To find out at which pressure the change in volume per atom of MnBi (NiAs type) equals -2.4 % within 0.3 %, a series of PBEsol runs was made in GPAW 26.7.0. Keep in mind that results exist only at 1.5, 3, 4.5 and 6 GPa.

At 4.5 GPa, the first result is -5.9 %. Too low so far. To see which way the value moves, we add a run at 6 GPa, which gives -7.4 %. Drawing a straight line through the last two results puts the target near 1.0 GPa. The nearest setting we can use is 1.5 GPa, with a result of -2.2 %. That is within the tolerance, so the search stops here.